Log: screening crystals of two elements by longitudinal speed of sound

Target: a longitudinal speed of sound of 6.47 km/s, within 0.10 km/s, among 12 crystals of two elements. Calculations are HSE06 in the unnamed plane-wave code, one candidate per run. Here is the volume per atom of each candidate, as known from earlier work:

```
candidate         volume per atom (Å³)
Al2Ru (Pnma)                    13.745
TaNb (R-3m)                     18.412
Cu7Ge (Fm-3m)                   12.312
WSi2 (I4/mmm)                   13.361
NiGe2 (fluorite)                15.270
NbMo3 (Fm-3m)                   15.865
VNi2 (Immm)                     11.005
Al2Ru (Fddd)                    13.625
Ta5Nb (R-3m)                    18.515
CoGe2 (I4/mmm)                  13.694
Cr2N (P-31m)                     9.224
Cu2Mo (P6/mmm)                  12.908
```

Previous results for crystals of two elements link a larger volume per atom with a lower longitudinal speed of sound in most cases, and I choose the next candidate with that in mind. For Cu7Ge, the first candidate, the result is 4.79 km/s. Below target. Next candidate: Cr2N, volume per atom 9.224 Å³, which is smaller. It gives 8.73 km/s. By a straight line through the last two points, the target lies at a volume per atom of about 10.995 Å³. Of the candidates left, VNi2 is closest with 11.005 Å³. It gives 6.49 km/s. That matches 6.47 km/s within tolerance, so I have my crystal.